We look for the biaxial strain in the (0001) plane that gives YCuO2 (P6_3/mmc) a density of 4.820 g/cm³, to within 0.006 g/cm³. Each run is a MACE-MPA-0 calculation in MACE. We may pick from -1, -0.5, 0, +0.5 and +1 %. No other setting can be run.

First try: +0.5 %. This gives 4.791 g/cm³.

Here the result is too low. It is known that stretching a crystal usually lowers its density. Following this, we try 0 %. It yields 4.822 g/cm³. That is close enough to 4.820 g/cm³. The search stops after two runs.